## Selection from crystals with the spinel structure by formation energy

Candidates: 9 crystals with the spinel structure. Target: a formation energy of -0.7832 eV/atom, within 0.0800 eV/atom. Method MACE-MPA-0+D3(BJ), code MACE, one candidate per run. The table lists the mean nearest-neighbour distance of every candidate, taken from earlier calculations.

```
candidate,mean nearest-neighbour distance (Å)
MgGa2O4,1.9840
Al2CdSe4,2.5667
MgAl2O4,1.9264
MgIn2O4,2.0744
CdAl2O4,1.9686
Sc2CdO4,2.1312
ZnGa2O4,1.9944
Lu2MgS4,2.5120
Al2CdS4,2.4305
```

Trend from earlier results, limited to crystals with the spinel structure: larger mean nearest-neighbour distance, mostly higher formation energy. Candidates are picked accordingly.

The first candidate is Lu2MgS4, with a calculated formation energy of -2.0229 eV/atom.

To bring the value up, Al2CdSe4 is taken next, with a larger mean nearest-neighbour distance of 2.5667 Å. It gives -0.7964 eV/atom.

It matches the target of -0.7832 eV/atom. Search complete after two runs.